Using PBEsol in GPAW, we look for the biaxial strain in the (001) plane at which Ge (diamond) has an in-plane stress of 0.589 GPa, give or take 0.100 GPa. The available settings are -1, -0.5, +0.5 and +1 %. Calculations at any other setting cannot be requested.

A first run at -1 % yields -1.294 GPa. The current value is too low. Since more stretching needs more tensile stress, the next setting has to lie on the side that corrects this, which is -0.5 %. It gives -0.631 GPa.

Drawing a straight line through the last two results, we expect the target near +0.42 %. We run the closest available setting, +0.5 %, and get 0.614 GPa. With that, the target is reached within the tolerance and the workflow stops.

Here is the full list of runs, kept in the same order as they were made.

| strain (%) | in-plane stress (GPa) |
|---|---|
| -1 | -1.294 |
| -0.5 | -0.631 |
| 0.5 | 0.614 |